### The maximum atomic spin moment of films that contain magnesium and the search for a target value

The task is to find, among 10 films that contain magnesium, a crystal with a maximum atomic spin moment of 3.80 μB within 0.10 μB. We calculate one candidate after another with PBE, using VASP. The table below lists the density of states near the Fermi level for each candidate, taken from earlier calculations.

\begin{tabular}{lrrr}
\hline
candidate & crystal structure & film & DOS within 0.2 eV of the Fermi level (states/eV per atom) \\
\hline
Mg7Ni2O9(110) & – & 14 Å, Ni at the surface & 0.20 \\
MgMn2Ir(100) & Ama2 & 4.5 Å & 0.95 \\
Mg3Ni2O5(0001) & – & 11 Å, Ni at the surface & 0.37 \\
Mg2MnB6(001) & C2/m & 12.4 Å & 0.29 \\
MgNiO2(001) & – & 8 Å, Mg at the surface & 0.13 \\
MgMnGe(100) & P4/nmm & 7.8 Å & 0.73 \\
MgFeB4(11-20) & P6/mmm & 9.0 Å & 0.43 \\
Mg5Ni2O7(110) & – & 10 Å, Ni at the surface & 0.26 \\
Mg3Zn2Cu3O8(100) & – & 8 Å, Cu at the surface & 0.37 \\
MgCu2O3(010) & Pmmn & 14.3 Å & 0.39 \\
\hline
\end{tabular}

Earlier results show a trend for films that contain magnesium. When their density of states near the Fermi level is higher, their maximum atomic spin moment is mostly larger as well, so I let this guide the choice.

We begin the search with MgMnGe(100). Its maximum atomic spin moment comes out as 2.99 μB. The value falls short of the target. We therefore try MgMn2Ir(100), which has a higher density of states near the Fermi level of 0.95 states/eV per atom, and obtain 3.80 μB. That is close enough to 3.80 μB, and the search ends with this crystal.